### Search among crystals of space group Pm for a given effective hole mass

The question is which of 9 crystals of space group Pm has an effective hole mass of 0.45 mₑ, within 0.02 mₑ. The effective hole mass is calculated with mBJ in VASP 6.6.1, one candidate after the other. Before these calculations, all structures had been relaxed with r2SCAN.

The following table gives the known band gap of the candidates. All values are from earlier calculations.

| candidate | band gap (eV) |
|---|---|
| ZnCd2HgS4 | 1.95 |
| Zn2Cd2TeSeS2 | 1.46 |
| ScAl3N4 | 4.74 |
| Al6Sb3As2P | 1.35 |
| Al3Ga3In2N8 | 2.04 |
| YSc3Al2N6 | 1.88 |
| Mg3Zn2CdS6 | 3.68 |
| ScGa3N4 | 3.44 |
| ScIn3N4 | 1.73 |

The search relies on a rule for crystals of space group Pm. From earlier results, those with a larger band gap mostly show a larger effective hole mass. The search begins with ZnCd2HgS4, which gives 0.52 mₑ. Too high. We pick a candidate with a smaller band gap, YSc3Al2N6 (1.88 eV). The result is 0.73 mₑ. The result for YSc3Al2N6 does not follow the rule of thumb. So band gap does not explain everything. The search continues. Since the value is too high, the next choice is Zn2Cd2TeSeS2, with a smaller band gap of 1.46 eV. Its result is 0.45 mₑ. The search is complete. This is the crystal it was looking for.